I sought, among 12 crystals of space group Pm, a crystal with a bulk modulus of 170.3 GPa within 7.0 GPa. The bulk modulus was computed with PET-OMat-S in UPET, one candidate at a time.

From earlier calculations, the volume per atom of each candidate is already known. I list these values in the following table.

```
candidate     volume per atom (Å³)
AlGa2InSb4                    31.7
Ni4PdPt3Si8                   13.8
Fe3NiSbAs7                    16.2
Cd5Te3SeS                     32.9
MnCo2Ni6Pd3                   12.3
CoIr3Si4                      13.8
AlIn2SbN2                     19.8
Zr3Hf3C2N4                    12.2
Hg2Pb2Se3S                    30.2
Zr3Hf4IrSi8                   16.9
Pd4Ir4Si5Ge3                  15.4
Pt8Si3Ge                      15.3
```

Among crystals of space group Pm, a larger volume per atom has mostly gone together with a lower bulk modulus in earlier results, and I let this guide my choice.

The search starts with Cd5Te3SeS. Its bulk modulus is 38.6 GPa. Since the value falls short of the target, the next candidate should have a smaller volume per atom. I chose Zr3Hf4IrSi8 (16.9 Å³) and obtained 148.5 GPa. The result is below the target. Moving to a smaller volume per atom, I took Ni4PdPt3Si8, at 13.8 Å³, which gives 163.2 GPa. The straight line through the previous two points meets the target at a volume per atom near 12.3 Å³. I chose MnCo2Ni6Pd3, at 12.3 Å³, as the nearest remaining candidate and found 169.4 GPa. This crystal is the one sought, and four runs were enough to find it.